This section describes a search over 11 crystals of three elements. The target is a net spin moment per atom of 0.77 μB, with a tolerance of 0.07 μB, and each net spin moment per atom is computed with r2SCAN in VASP 6.6.1, one candidate at a time. Structural relaxation was done beforehand with PBEsol. Earlier calculations provide the density of states near the Fermi level of every candidate, as summarized in the following table.

| candidate | structure | DOS within 0.2 eV of the Fermi level (states/eV per atom) |
|---|---|---|
| CoNi2Ag3 | Cm | 0.732 |
| Co2NiCu | P-6m2 | 0.853 |
| Fe3Co2Ni | P-3m1 | 1.132 |
| MnAl2Cu | P4/mmm | 0.387 |
| Mn3NiN | P4/mmm | 0.759 |
| FeNi3Pd2 | P4mm | 1.091 |
| TiBO3 | R-3c | 0.587 |
| GaFe3C | Pm-3m | 0.811 |
| CoNi6Pt | Fm-3m | 0.802 |
| Fe4Te3S | Pmm2 | 0.647 |
| TiMnSi2 | P2_1 | 0.489 |

Earlier results for crystals of three elements show that those with a higher density of states near the Fermi level mostly also have a larger net spin moment per atom. We used this to guide the choice of candidates. We start with Fe3Co2Ni, which gives 2.22 μB. The result is above the target. We therefore pick TiBO3, whose density of states near the Fermi level is lower at 0.587 states/eV per atom, and obtain 0.20 μB. A linear estimate from the last two results gives a density of states near the Fermi level of about 0.741 states/eV per atom. The closest remaining candidate is CoNi2Ag3, at 0.732 states/eV per atom. It gives 0.47 μB. The next candidate is chosen with a straight line through the last two results, which meets the target at a density of states near the Fermi level of about 0.893 states/eV per atom. This is closest to Co2NiCu (0.853 states/eV per atom), which gives 1.07 μB. A straight-line estimate through the latest two results gives a density of states near the Fermi level of about 0.792 states/eV per atom. Of the candidates not yet calculated, CoNi6Pt lies nearest, at 0.802 states/eV per atom, and yields 0.77 μB. This is within the tolerance of the target value, so this crystal is the one we wanted and no further candidates need to be checked.